Goal: a volume per atom of 16.56 Å³ for GeSn5C4 (R3m), within 0.08 Å³, by adjusting the pressure. Calculations: PBEsol, VASP. I have 0, 2.5, 5 and 10 GPa to choose from when setting up runs, and nothing in between.

I began with 0 GPa and got 18.11 Å³.

The result so far is too high. Since pressure lowers the volume per atom, I moved to 2.5 GPa, which gives 17.49 Å³.

By a straight line through the two latest results the target lies at about 6.2 GPa. At 5 GPa, the closest available, I get 17.13 Å³.

A straight line through the last two runs reaches the target at about 9.0 GPa. The nearest setting available is 10 GPa, which gives 16.52 Å³.

This meets the target of 16.56 Å³ within the tolerance, and I stopped after four runs.